Which of the crystals that contain aluminium has the wanted transverse speed of sound

Question: which of 9 crystals that contain aluminium has a transverse speed of sound of 3.96 km/s, within 0.10 km/s? We calculate the transverse speed of sound one candidate at a time, using PBE in VASP. Each candidate comes with a known mean atomic mass, shown here.

```
candidate     structure  mean atomic mass (u)
Ca4Al6SO12        I-43m                 23.75
GaAlSb2            P3m1                 85.06
Al3BAs2P2          Pmm2                 37.94
AlB2P3             Imm2                 23.59
AlGaB2N4           P3m1                 21.79
AlSb        zinc blende                 74.37
AlAgTe2           P-3m1                 97.51
AlGa3O6              R3                 33.21
K2LiAlF6          Fm-3m                 22.61
```

Among crystals that contain aluminium, a higher mean atomic mass mostly goes with a lower transverse speed of sound. This comes from earlier results. It helps us pick the next candidate. The search begins with AlGa3O6, which gives 4.16 km/s. The result is above the target. The next candidate should have a higher mean atomic mass. We take Al3BAs2P2, whose mean atomic mass is 37.94 u, and get 3.97 km/s. The result is close enough to the target. So this crystal is the one we wanted.